Search for the share of Ca replaced by Mg that gives CaF2 (fluorite) the wanted volume per atom

At which share of Ca replaced by Mg does the volume per atom of CaF2 (fluorite) reach 13.4 Å³, within 0.2 Å³? This was determined with PET-MAD-S 1.6 calculations in UPET 0.3.1. Runs are restricted to 0, 25, 50, 75 and 100 %.

A value of 9.9 Å³ is obtained in the first run, at 100 %.

The first run was made at one end of the available range, and its result was too low. Only settings on one side of it therefore remain, and the next run uses 50 %, which gives 11.7 Å³.

A straight line through the last two runs reaches the target at about 3 %. The nearest available setting is 0 %, which gives 13.5 Å³.

That is close enough to 13.4 Å³, and the search concludes after three runs.